## Choosing among crystals of space group F-43m by formation energy

The task is to find, among 13 crystals of space group F-43m, a crystal whose formation energy is -2.939 eV/atom. A deviation of 0.100 eV/atom is allowed. The calculations use SCAN in VASP 6.6.1, one crystal after another.

From earlier calculations, each candidate has a known mean nearest-neighbour distance. The table gives them.

| candidate | mean nearest-neighbour distance (Å) |
|---|---|
| Mg4HfSiO8 | 1.8604 |
| HfTaAl4 | 2.7197 |
| Mg4TiSiO8 | 1.8282 |
| MgAgAuSn | 2.8975 |
| BaSrHfNbO6 | 2.2045 |
| BaSrHfTiO6 | 2.1570 |
| HfSiO4 | 1.6654 |
| ZrSiO4 | 1.6723 |
| Mg4SiGeO8 | 1.8096 |
| LaTiAlSnO6 | 2.0636 |
| AgPd2Sn | 2.7841 |
| MgCdAuSn | 2.9834 |
| SiGeO4 | 1.6193 |

What do earlier results tell us? For crystals of space group F-43m, the formation energy is mostly higher when the mean nearest-neighbour distance is larger. We pick candidates with this in mind.

Start with ZrSiO4. Its formation energy is -3.275 eV/atom. The value falls short of the target. Next is Mg4SiGeO8, with a larger mean nearest-neighbour distance, namely 1.8096 Å. The calculation gives -2.881 eV/atom. This matches the target of -2.939 eV/atom, so this crystal is the answer.